The shear strain between [001] and [100] at which Al2B3PN4 (Imm2) reaches a given mean nearest-neighbour distance

At what shear strain between [001] and [100] does the mean nearest-neighbour distance of Al2B3PN4 (Imm2) come to 1.755 Å, within 0.001 Å? This is answered by calculations with PBE, carried out in Quantum ESPRESSO. The settings covered by the runs are 0, +1.12, +2.25 and +3.38 %. No other settings can be checked with this data.

A first run is made at 0 %. It gives 1.761 Å.

The search started at one end of the available settings. That first value is too high, so the remaining candidates all lie on one side, and +2.25 % comes next. Its result is 1.749 Å.

Following a straight line through the two most recent runs, the target would be met at roughly +1.1 %. At +1.12 %, the nearest setting, the result is 1.755 Å.

Since this falls within the tolerance, the search is complete.